Goal: among 12 crystals that contain phosphorus, find one whose effective electron mass is 0.638 mₑ within 0.050 mₑ. Calculations use PBE+D3(BJ) in the unnamed plane-wave code, one crystal at a time. For each candidate, the minimum direct gap is known from earlier calculations:

| candidate | structure | minimum direct gap (eV) |
|---|---|---|
| AlB3P2N2 | Imm2 | 1.67 |
| P4S3O3 | C2 | 2.34 |
| PCl5 | P2_1/c | 2.40 |
| GaB3P2N2 | Imm2 | 1.70 |
| GaB3P2N2 | Pmm2 | 1.17 |
| SrHgPBr | Pmm2 | 0.93 |
| Lu2PBrCl2 | P2/m | 1.97 |
| YPbPI2 | P-6m2 | 0.95 |
| Al2PBrCl2 | P2/m | 1.93 |
| Sb2PI2Cl | Pmc2_1 | 0.70 |
| Sc2PBrCl2 | P2/m | 1.46 |
| GaB5P3N3 | Amm2 | 0.51 |

Among crystals that contain phosphorus, minimum direct gap and effective electron mass mostly rise together: a larger minimum direct gap tends to mean a larger effective electron mass. This guides our choice.

1. The first candidate is GaB3P2N2 (Imm2). Its effective electron mass comes out as 0.542 mₑ.
2. This is too low, so we pick a crystal with a larger minimum direct gap: Al2PBrCl2, at 1.93 eV. It gives 0.558 mₑ.
3. The value is below the target. We move to a larger minimum direct gap and try P4S3O3 (2.34 eV), which gives 0.629 mₑ.

This crystal fits, and the search is done after three runs.